At which strain along [0001] under uniaxial stress does the volume per atom of Al2Ni (CdI2 type) come to 13.68 Å³, within 0.01 Å³? I settle this with rev-vdW-DF2 calculations in CP2K. The protocol allows runs at -2.4, -1.6, -0.8 and 0 % and at no other settings.

I begin with a run at 0 % and obtain 13.78 Å³. So far the value is too high. It is known that stretching a crystal usually gives it more volume. I therefore choose −1.6 % as the next setting and obtain 13.68 Å³. This is close enough to 13.68 Å³, so no further run is needed.